Calculations with PBE in GPAW are used to search 9 crystals of four elements for one whose minimum direct gap comes to 1.873 eV, allowing a deviation of 0.050 eV, with one candidate calculated at a time. The geometries were not relaxed anew here, but taken from an earlier relaxation with PBEsol.

Already known for each candidate is the mean atomic mass, which the following table lists.

\begin{tabular}{lrr}
\hline
candidate & structure & mean atomic mass (u) \\
\hline
Li2Nb2PbO7 & I4/mmm & 43.2 \\
LaYHf2O7 & Imma & 63.3 \\
RbLiTa2O6 & R3m & 55.0 \\
SrLa2TiO6 & R32 & 50.9 \\
Sc2GeTe2Se2 & Imm2 & 82.2 \\
LaTa2AgO7 & P4/mmm & 65.5 \\
Li2ZrMoO6 & R3 & 29.7 \\
Sr2HfTiO6 & Fm-3m & 49.8 \\
CsRbAu2O4 & Amm2 & 84.5 \\
\hline
\end{tabular}

For crystals of four elements, earlier results indicate that a higher mean atomic mass mostly comes with a smaller minimum direct gap. This relation is used to direct the search.

1. The first crystal calculated is Sr2HfTiO6, which gives 2.596 eV.
2. With the value too high, the next choice is LaYHf2O7, which has a higher mean atomic mass of 63.3 u and gives 3.813 eV.
3. The outcome for LaYHf2O7 goes against the rule of thumb, since it lies further from the target, and so the mean atomic mass cannot be all that matters. The search carries on. Because the value exceeds the target, CsRbAu2O4 is tried next, since its mean atomic mass of 84.5 u is higher. It returns 1.922 eV.

With this result, the crystal in question is identified as the one that was sought, after three runs in total.